Among 12 crystals of space group R-3m, I look for one with a volume per atom of 10.55 Å³, allowing 0.50 Å³ either way. Each candidate is calculated separately with PBE in VASP 6.6.1. As a guide, here is the known mean atomic mass of each candidate.

| candidate | mean atomic mass (u) |
|---|---|
| Sb2Te2O3 | 78.1 |
| Nb2Br | 88.6 |
| ZrH5 | 16.0 |
| LiRu | 54.0 |
| CoPdH2 | 41.8 |
| Mg2GeN3 | 27.2 |
| Hf3Ta2F | 152.7 |
| Al4Ga3 | 45.3 |
| AlNi3 | 50.8 |
| Ca2AlO | 30.8 |
| BiP2 | 90.3 |
| Mg2B3 | 16.2 |

Among crystals of space group R-3m, a higher mean atomic mass mostly goes with a larger volume per atom, as earlier results show. This tells me which candidate to try.

First I calculate BiP2, which gives 27.48 Å³. Too high, so the next candidate should have a lower mean atomic mass. I pick ZrH5, with 16.0 u, which gives 7.79 Å³. The linear estimate from the last two results is a mean atomic mass of about 26.4 u. Among the remaining crystals, Mg2GeN3 with 27.2 u is nearest, and its result is 10.43 Å³. With 10.43 Å³, Mg2GeN3 meets the target of 10.55 Å³, and the search ends after three runs.